Calculations with r2SCAN in VASP 6.6.1 are run on one candidate at a time to find which of 9 crystals of two elements has an isotopically pure lattice thermal conductivity at 300 K of 18.65 W/(m K), within 3.00 W/(m K). Below is the transverse speed of sound of each candidate, taken from earlier calculations.

```
candidate             transverse speed of sound (km/s)
InAs (zinc blende)                               2.281
Rb2Se (antifluorite)                             1.452
SiGe (P-6m2)                                     3.945
CaO (rock salt)                                  4.952
CaF2 (fluorite)                                  3.746
CdS (zinc blende)                                1.891
InP (zinc blende)                                2.722
Si5Sn (P3m1)                                     4.217
InSb (zinc blende)                               2.012
```

Among crystals of two elements, a higher transverse speed of sound has mostly gone with a higher isotopically pure lattice thermal conductivity at 300 K in earlier results. The choice follows this. First comes InP. Its isotopically pure lattice thermal conductivity at 300 K is 78.91 W/(m K). Above target. Next is Rb2Se, whose transverse speed of sound is lower, at 1.452 km/s. It returns 2.12 W/(m K). The straight line through the two latest results meets the target at a transverse speed of sound near 1.725 km/s. The next candidate, CdS (1.891 km/s), returns 17.21 W/(m K). This crystal is the one sought, and the search ends.